Search for a target band gap among crystals of space group C2/c

Among 9 crystals of space group C2/c, a crystal with a band gap within 0.200 eV of 6.195 eV is sought. Each candidate is calculated in turn with GLLB-SC, using GPAW 26.7.0. All calculations start from structures relaxed with r2SCAN. The known mean atomic mass of the candidates is as follows.

| candidate | mean atomic mass (u) |
|---|---|
| YIn2N3 | 60.09 |
| Si2SnO6 | 30.10 |
| Ag2PbO2 | 90.99 |
| CaZnSi2O6 | 25.76 |
| SrC2S2N2 | 29.11 |
| GeO2 | 34.88 |
| Pb3TeSe2 | 151.19 |
| SrTe2C2N2 | 56.41 |
| Si2GeO6 | 24.98 |

Among crystals of space group C2/c, a higher mean atomic mass has mostly gone with a smaller band gap in earlier results, and the search uses this as a guide.

1. For the first candidate, SrTe2C2N2, the band gap comes out as 3.922 eV.
2. The result falls short of the target. The next candidate therefore has a lower mean atomic mass: Si2GeO6 (24.98 u), which gives 6.476 eV.
3. From a straight line through the two latest results, the target corresponds to a mean atomic mass of roughly 28.44 u. Among the remaining crystals, SrC2S2N2 (29.11 u) is closest. Its result is 6.253 eV.

This crystal satisfies the tolerance and is the one looked for, and the search concludes after three runs.